The formation energy across crystals that contain lanthanum: finding a match

We search 13 crystals that contain lanthanum for a formation energy of -1.59 eV/atom, allowing a deviation of 0.10 eV/atom. The calculations, one candidate at a time, use SevenNet-l3i5 in SevenNet 0.13.0.

Before starting, we gather the mean nearest-neighbour distance of each candidate from earlier calculations in the following table.

| candidate | mean nearest-neighbour distance (Å) |
|---|---|
| LaInAu2 (Heusler) | 3.141 |
| Ba3LaSi8 (Cmmm) | 2.710 |
| LaY5Ta2O14 (C2/m) | 2.111 |
| LaScNb2O8 (I-4) | 1.977 |
| LaSb (rock salt) | 3.273 |
| SrLaAlO4 (I4mm) | 2.098 |
| LaIn2BO6 (R32) | 1.848 |
| Ca3La3Pb2 (R-3m) | 3.588 |
| RbLaIrO4 (I4mm) | 2.165 |
| BaLaCuBO5 (P4bm) | 1.870 |
| LaYAl6 (P-6m2) | 2.869 |
| Ba2LaAg3O6 (P4/mmm) | 2.273 |
| LaCdCuPt (F-43m) | 3.016 |

Among crystals that contain lanthanum, earlier results show that the formation energy is mostly higher when the mean nearest-neighbour distance is larger, which gives us a sensible order in which to test the candidates. Our first choice is Ba3LaSi8. Its formation energy is -0.40 eV/atom. Too high. A crystal with a smaller mean nearest-neighbour distance should bring us closer, so we try SrLaAlO4 with 2.098 Å, which gives -3.16 eV/atom. A straight line through the last two results puts the target at a mean nearest-neighbour distance of about 2.446 Å. Nearest remaining: Ba2LaAg3O6 (2.273 Å), which gives -1.60 eV/atom. With this result the search is over, because this crystal is the one being sought.